### A target effective hole mass among crystals that contain arsenic

Here's a search through 13 crystals that contain arsenic for an effective hole mass of 0.253 mₑ (tolerance 0.010 mₑ). Each effective hole mass is a TASK calculation in VASP, done one candidate at a time. Structural relaxation was done separately, with r2SCAN, before any of these values were calculated. Earlier calculations give the following band gap for the candidates:

```
candidate,structure,band gap (eV)
ZnSiSbAs,I2_12_12_1,1.191
Al5As2PN2,R3m,0.386
AlGa4In3As8,Pm,0.839
Al3BAsP3,Pmm2,1.474
AlIn5As2P4,P3m1,0.782
MgInAsSe,R3m,1.675
GaIn2SbAs2,I-4m2,0.334
Al4AsP3,R3m,2.230
GaB2SbAs2,P3m1,0.724
MnInAsSe,R3m,1.098
GaIn2As2P,I-4m2,1.080
MgSiSbAs,I2_12_12_1,1.653
Na3AsS4,I-42m,3.312
```

What helps here is that, in earlier results for crystals that contain arsenic, a larger band gap has mostly come with a larger effective hole mass. So the band gap can guide which one to check.

GaIn2As2P comes first, at 0.150 mₑ.

That's too low, so next is a crystal with a larger band gap: ZnSiSbAs, at 1.191 eV. It gives 0.166 mₑ.

That's below the target. Next is Al3BAsP3, whose band gap is larger at 1.474 eV, and it gives 0.347 mₑ.

After three runs, I have to report that the search came up empty. The results and the search rule both point to a band gap somewhere between 1.191 eV and 1.474 eV, and there's no untried candidate in that interval. ZnSiSbAs's value of 0.166 mₑ was the nearest we got.